Screening crystals of space group R3 by minimum direct gap

The task is to find which of 12 crystals of space group R3 has a minimum direct gap of 0.7 eV, within 0.1 eV. The minimum direct gap is calculated for one candidate at a time with WC in SIESTA 5.4.2. Before these calculations, the structures had been relaxed with PBE.

For every candidate, the mean atomic mass is known beforehand and given below.

\begin{tabular}{lr}
\hline
candidate & mean atomic mass (u) \\
\hline
AlBi3O6 & 75 \\
Al3GaO6 & 25 \\
Li2TaNbO6 & 38 \\
AlIn3O6 & 47 \\
Al2GaInO6 & 33 \\
AlGaIn2O6 & 42 \\
Na2Nb2Se3O3 & 52 \\
Al3BiO6 & 39 \\
GaIn3O6 & 51 \\
LuAl3O6 & 35 \\
ScIn3O6 & 49 \\
Al3InO6 & 29 \\
\hline
\end{tabular}

The search is guided by a trend seen in earlier results for crystals of space group R3. Those with a higher mean atomic mass mostly have a smaller minimum direct gap.

The first candidate is AlGaIn2O6, and its minimum direct gap comes out as 2.0 eV.

That is too high, so the next candidate has a higher mean atomic mass: GaIn3O6, with 51 u. It gives 1.1 eV.

The linear estimate from the last two results is a mean atomic mass of about 55 u. We take Na2Nb2Se3O3, the nearest candidate left with 52 u, and obtain 0.7 eV.

That settles it after three runs: this crystal is the one we were looking for.